In this example we had 11 crystals of three elements and wanted to find one with a Young's modulus of 143.4 GPa, within 9.0 GPa. We calculated the Young's modulus with PET-OMAD-S in UPET 0.3.1, one candidate at a time.

Earlier calculations had given us the formation energy for each candidate. The table below lists them.

```json
[
  {"candidate": "GaInS3 (R3c)", "formation energy (eV/atom)": -0.55},
  {"candidate": "Zr2GaSb (Amm2)", "formation energy (eV/atom)": -0.67},
  {"candidate": "Sc2ZrB6 (R-3m)", "formation energy (eV/atom)": -0.97},
  {"candidate": "Hf2AsC (R-3m)", "formation energy (eV/atom)": -0.99},
  {"candidate": "AlIn3N4 (P3m1)", "formation energy (eV/atom)": -0.30},
  {"candidate": "Tl3BiSe3 (R3m)", "formation energy (eV/atom)": -0.31},
  {"candidate": "ZrTaSi2 (Pmc2_1)", "formation energy (eV/atom)": -0.77},
  {"candidate": "InPt2As (Pmn2_1)", "formation energy (eV/atom)": -0.38},
  {"candidate": "NbAl2Ru (I-4m2)", "formation energy (eV/atom)": -0.35},
  {"candidate": "Zn3Ag3Sn2 (Pmm2)", "formation energy (eV/atom)": 0.01},
  {"candidate": "Cu8SbAs3 (Amm2)", "formation energy (eV/atom)": 0.02}
]
```

Among crystals of three elements, a higher formation energy had mostly gone together with a lower Young's modulus in earlier results. This pattern helped us decide which candidate to try.

We started with Cu8SbAs3. Its Young's modulus was 79.3 GPa. We were below the target. Following the rule of thumb, we tried AlIn3N4, whose formation energy of -0.30 eV/atom is lower. The result was 148.6 GPa. That was close enough, and we had found the crystal we were after.